**Finding the biaxial strain in the (010) plane that gives ScAl2GaN4 (Pm) a chosen electronic permittivity**

The aim is to find the biaxial strain in the (010) plane at which ScAl2GaN4 (Pm) has an electronic permittivity of 5.15, within 0.01. The runs were made with r2SCAN in the unnamed plane-wave code. The choice is limited to 0, +1.5, +3 and +4.5 %, since these are the only settings at which runs can be made.

Starting at 0 %, the calculation gives 5.11. A result below the target from the first run, made at an extreme setting, leaves only one side of the range to explore. The search therefore moves to +3 %, where the value is 5.21. A linear estimate from the last two results places the target near +1.2 %, so the next run is at +1.5 %, the closest setting. It gives 5.15. Since this falls within the tolerance, the search is complete after three runs.